The task is to find, among 11 crystals that contain sodium, a crystal whose density is 2.649 g/cm³ to within 0.100 g/cm³. Each candidate is calculated separately using the unnamed code with PBE. The candidates are listed below with their known values of mean atomic mass.

| candidate | mean atomic mass (u) |
|---|---|
| NaB4 (Pmmm) | 13 |
| NaAsTe3 (cubic perovskite) | 96 |
| NaTi2Pt3 (P-3m1) | 117 |
| Na3AlO3 (C2/m) | 21 |
| NaAl2 (P-6m2) | 26 |
| NaMn (P6/mmm) | 39 |
| NaMo (P4/mmm) | 59 |
| NaTe2 (C2/m) | 93 |
| NaCuH3 (cubic perovskite) | 18 |
| NaB3 (R-3m) | 14 |
| NaSc2 (P6/mmm) | 38 |

To choose the next candidate, I relied on earlier results for crystals that contain sodium: in these, a higher mean atomic mass mostly comes with a higher density.

I started with NaB4. Its density comes out as 1.551 g/cm³. The value is too low. So the next pick is NaAl2, whose mean atomic mass is higher, at 26 u. It gives 2.076 g/cm³. A straight line through the last two results puts the target at a mean atomic mass of about 40 u. Of the remaining candidates, NaMn comes nearest (39 u), and it gives 2.148 g/cm³. Since the result is too low, I moved to NaMo, whose mean atomic mass is higher at 59 u. The result is 5.236 g/cm³. The search ends here without a match. Going by my results and the rule that guided the search, the wanted crystal should have a mean atomic mass from 39 u to 59 u. None of the untried candidates lies in that interval. The nearest I came was 2.148 g/cm³, for NaMn.